Selecting from crystals of space group P4mm by formation energy

Target: a formation energy of -2.71 eV/atom ± 0.10 eV/atom, sought among 11 crystals of space group P4mm. Each candidate is a separate PBEsol calculation in GPAW.

The table below gives the known mean atomic mass for every candidate.

| candidate | mean atomic mass (u) |
|---|---|
| CoNiPtRu3 | 103 |
| Cs2KLiCl4 | 57 |
| Nb2Al5Cu2Rh5 | 69 |
| BaTi2PbO6 | 54 |
| CoNiSi2Ge2 | 53 |
| SrCaTiSnO6 | 39 |
| Fe3Cu5 | 61 |
| MnFeCoPt | 91 |
| CaSc2Sn2 | 73 |
| Al3CoNiIr | 65 |
| LiScZn4Ge4 | 60 |

Earlier results for crystals of space group P4mm show that those with a higher mean atomic mass mostly have a higher formation energy, and this guided the choice of candidates.

Starting with Nb2Al5Cu2Rh5, the calculated formation energy is -0.69 eV/atom.

As the result exceeds the target, the next candidate has a lower mean atomic mass. SrCaTiSnO6 (39 u) yields -2.71 eV/atom.

The result lies within the tolerance, which makes this the crystal being looked for.